The target is a density of 2.037 g/cm³ for Li9Ge4 (P6_3/mmc), with a tolerance of 0.070 g/cm³. The setting varied is the share of Ge replaced by Si. Each run uses PBE in GPAW. Calculations are available only at 0, 37.5, 62.5, 87.5 and 100 %.

At 87.5 %, the first run gives 1.661 g/cm³.

The value so far is below the target. The direction of change is not yet known. A second run at 100 % gives 1.482 g/cm³.

The straight line through the last two points gives 61 %. The nearest possible setting is 62.5 %. There the value is 2.010 g/cm³.

The tolerance is met. The search took three runs in total.